### Biaxial strain in the plane normal to [001] required for a target shortest interatomic distance of Mg2Sn (Fm-3m)

Target: a shortest interatomic distance of 2.951 Å for Mg2Sn (Fm-3m), within 0.002 Å, set by biaxial strain in the plane normal to [001]. Runs use PBE in the unnamed plane-wave code. The choice of setting is restricted to -2.5, -2, -1.5, -1, -0.5, 0, +0.5, +1, +1.5, +2, +2.5 and +3 %.

The search begins at −0.5 %, giving 2.946 Å. So far the value is too low, and stretching a crystal usually moves its atoms apart. This points to +2.5 %, which gives 2.984 Å. The last two runs, joined by a straight line, reach the target at about −0.11 %. The run at 0 %, the nearest setting, yields 2.952 Å. The target 2.951 Å is met within the tolerance, which ends the search after three runs.